Among 10 rhodium-doped crystals that contain cobalt, we want one with a change in volume per atom of 1.00 %, give or take 0.02 %. The calculations use PBEsol in the unnamed plane-wave code and treat one candidate per run.

For each candidate, the distance to the site's neighbours is already available from earlier calculations. The values are as follows.

```
candidate   crystal structure                                                               defect  mean distance to neighbours (Å)
Co                        fcc                                           Rh-doped, cell of 27 atoms                             2.50
CoNi4Ru3                 P2/m                                           Rh-doped, cell of 32 atoms                             2.58
CoSn2                  I4/mcm                                           Rh-doped, cell of 24 atoms                             2.76
La2MgCoO6                 R-3                                           Rh-doped, cell of 40 atoms                             1.95
TiCo                CsCl type                                           Rh-doped, cell of 32 atoms                             2.60
MnCo2Sn               Heusler                                           Rh-doped, cell of 32 atoms                             2.61
TaCo4Ir                 F-43m                                           Rh-doped, cell of 24 atoms                             2.40
FeCo2Si               Heusler                                           Rh-doped, cell of 32 atoms                             2.48
Al4CoNiPt2               Amm2  Rh-doped, +1.5% biaxial strain in the (001) plane, cell of 32 atoms                             2.76
TaCo2             cubic Laves                                           Rh-doped, cell of 24 atoms                             2.42
```

In earlier results for rhodium-doped crystals that contain cobalt, the change in volume per atom has mostly been smaller where the distance to the site's neighbours is larger, so the distance to the site's neighbours serves as a guide for picking candidates.

1. The first candidate is Rh-doped CoNi4Ru3, and its change in volume per atom comes out as 1.03 %.
2. That is too high, so the next candidate has a larger distance to the site's neighbours: Rh-doped TiCo, with 2.60 Å. It gives 0.99 %.

Since this matches 1.00 % within the tolerance, the search ends with this crystal.